The question is which pressure brings the Young's modulus of Li2S (antifluorite) to 107 GPa within 2 GPa. I calculate this with PBEsol in VASP. I could only run the calculations at 0, 5, 10, 15 and 20 GPa.

The first run, at 0 GPa, gives 80 GPa. The first run uses the setting at one end of the range and gives a value that is too low. Only settings on one side remain, so 10 GPa comes next. It gives 106 GPa. This result is within the tolerance, which ends the search after two runs.